## Screening crystals that contain phosphorus for a target volume per atom

Using VASP 6.6.1 with PBEsol, I went through 12 crystals that contain phosphorus one at a time to find one with a volume per atom of 14.26 Å³, within 0.60 Å³.

For reference, the mean atomic mass of each candidate, known beforehand:

```
candidate     structure  mean atomic mass (u)
Zn2Pb2SbAsP2         P1                100.47
Al3B2As2P3          R3m                 34.53
Al5GaAs5P            Cm                 50.85
Sc4As3P           Pm-3m                 54.45
Ba3SrLi4P4         C2/m                 54.27
Rb3Y2P3            R-3m                 65.89
Cu3BiP            P-6m2                 86.12
NbPO5              Pnma                 29.12
GaIn5Sb3As2P         Pm                 99.16
Ga3In3As4P2          Pm                 76.27
TaNb5AsP5            Cm                 72.94
LaMgPO             R-3m                 52.55
```

Among crystals that contain phosphorus, a higher mean atomic mass has mostly gone with a larger volume per atom in earlier results, so the search uses that as a guide. The first run is for Cu3BiP: 19.31 Å³. Too high. Going to a lower mean atomic mass, I picked TaNb5AsP5 (72.94 u), which gives 15.79 Å³. A linear estimate from the two most recent results suggests a mean atomic mass of approximately 67.21 u. The nearest remaining candidate is Rb3Y2P3, with 65.89 u, which yields 41.61 Å³. With Rb3Y2P3, the result moved off target despite its mean atomic mass. The search goes on. Being too high, the result pointed to a crystal with a lower mean atomic mass. That was NbPO5, at 29.12 u, with a result of 14.63 Å³. That matches the target of 14.26 Å³, and the search is done after four runs.